The target is a volume per atom of 17.72 Å³ for Al3AsPN (P3m1), within 0.02 Å³. We calculate with PBEsol in Quantum ESPRESSO to locate the strain along [0001] under uniaxial stress that gives it. Runs are available at -2.4, -1.2, 0, +1.2 and +2.4 % and at no other setting.

A first calculation at +1.2 % gives 17.63 Å³.
With the value too low, the study turns to the side that the physics favours, because stretching a crystal usually gives it more volume. It runs +2.4 % and obtains 17.73 Å³.
The result lies within the tolerance, which ends the search after two runs.
Between the runs, the value would reach exactly 17.72 Å³ at about +2.28 %.